The task is to bring the lattice parameter a of CaAgP (P-62m) to 7.12 Å, within 0.01 Å, by changing the share of P replaced by As. Each run is an r2SCAN calculation in the unnamed plane-wave code. We can only run the calculation at 0, 33.3, 66.7 and 100 %. No other settings are available.

The first run, at 66.7 %, gives 7.14 Å. Too high. With only one point, the direction is unclear. A run at 100 % gives 7.20 Å. That step made things worse. We go the other way, to 0 %, which gives 7.03 Å. The target lies between the results at 0 % and 66.7 %. So we try 33.3 %, which lies between them. It gives 7.09 Å. The search ends without a match. The settings 33.3 % and 66.7 % are next to each other, and 7.12 Å lies between their results. Both miss the tolerance. 66.7 % comes closest, at 7.14 Å. Linear interpolation between the two gives about 53 %.